Target: an effective hole mass of 1.85 mₑ ± 0.10 mₑ, among 12 crystals of four elements. Each effective hole mass is calculated individually with PW91 in GPAW 26.7.0. Before these calculations, all structures had been relaxed with PBEsol.

Known values of band gap from earlier calculations are collected here for all candidates.

```
candidate    structure  band gap (eV)
NaMgHCl2          P2/m          4.257
NaLiGa2Te4       P-42c          0.930
SrCaTi2O6         P4mm          1.894
MgTeH2O5          C2/c          2.522
ScInCu2O4         P312          1.306
BaTi2SnO6       P4/mmm          0.992
ScAl2BiO6          R32          2.494
SnPbB2O6           R-3          3.310
Al2CdTe2Se2       Ama2          0.628
HfTiPb2O6         Amm2          2.280
Al4Ga2Sb3P3         Pm          0.430
SiPbB2O6           R-3          4.539
```

Among crystals of four elements, a larger band gap has mostly gone with a larger effective hole mass in earlier results. The search uses this to pick candidates.

1. First, ScAl2BiO6 is calculated, giving an effective hole mass of 1.22 mₑ.
2. The result is below the target. We move to a larger band gap and try SnPbB2O6 (3.310 eV), which gives 1.85 mₑ.

This crystal matches the target of 1.85 mₑ, and the search ends after two runs.